This experiment determines, with PBE in VASP, the pressure at which Ge3SnSe2S2 (Imm2) has a density within 0.030 g/cm³ of 5.033 g/cm³. No setting other than 0, 0.5, 1 and 2 GPa can be used in the runs.

The first run is made at 0 GPa and gives 4.819 g/cm³. At this stage the result is too low, and pressure raises the density. Setting 0.5 GPa is therefore run next. It gives 4.956 g/cm³. Drawing a straight line through the two latest results puts the target near 0.78 GPa, so the next run is at 1 GPa. It gives 5.087 g/cm³. At this point the search stops without success. The results for the adjacent settings 0.5 GPa and 1 GPa lie on either side of the target of 5.033 g/cm³, but neither is within the tolerance. Setting 1 GPa is the closer, with 5.087 g/cm³. Drawing a straight line between the two results gives about 0.79 GPa for the target.

The following table lists the runs in full, in the order in which they were done.

```
pressure (GPa)  density (g/cm³)
0                         4.819
0.5                       4.956
1                         5.087
```